Calculations with RPBE in SIESTA determine at which strain along [010] under uniaxial stress the band gap of HfSi4GeN8 (Pm) reaches 2.783 eV within 0.005 eV. The structures had been relaxed with PBEsol before these calculations. Calculations are available only at 0, +0.75, +1.5 and +2.25 %.

We start at 0 %, which gives 2.801 eV. With the first run at an end of the range and its value too high, the remaining candidates all lie on one side. +1.5 % comes next and yields 2.752 eV. A straight line through the last two runs reaches the target at about +0.55 %. The nearest available setting, +0.75 %, gives 2.785 eV. The result matches the target of 2.783 eV within tolerance, and no further runs are needed.